Adjusting strain along [1-100] under uniaxial stress to reach a target transverse strain for HfTaSnTe6 (P3m1)

Search over strain along [1-100] under uniaxial stress for HfTaSnTe6 (P3m1): the transverse strain should come to -0.4 % within 0.1 %. Calculations: r2SCAN+D3(BJ), VASP. Runs are limited to -3, -1.5, +1.5 and +3 %.

First run at +3 %: -0.8 %.

Current value: too low. It is known that a crystal that is stretched in one direction usually shrinks across it. This points to +1.5 % as the next setting, and it gives -0.4 %.

This meets the target within the tolerance, and no further runs are needed.